The target is a mean nearest-neighbour distance of 2.48 Å ± 0.01 Å for SrO (rock salt). The pressure is varied, and each setting is evaluated with PBEsol in VASP 6.6.1. No settings other than 0, 3, 6, 9 and 12 GPa are accessible in the calculations.

At 6 GPa, the first calculation yielded 2.52 Å. Because pressure usually brings the atoms closer together, a result that is too high indicates on which side the next setting lies. 12 GPa was therefore run, giving 2.48 Å. This lies within the tolerance, and the search was completed.